To answer at which strain along [100] under uniaxial stress the volume per atom of FePt3 (P4/mmm) reaches 14.933 Å³ within 0.004 Å³, runs with PET-OMat-S in UPET 0.3.1 are carried out. Within this work, runs are possible at -0.8, 0, +0.8 and +1.6 % and at no other settings.

A first run is made at −0.8 % and gives 14.879 Å³. It is known that stretching a crystal usually gives it more volume. With the present value too low, the next run therefore uses +0.8 %, which yields 14.935 Å³. The tolerance is satisfied at this point, which concludes the search.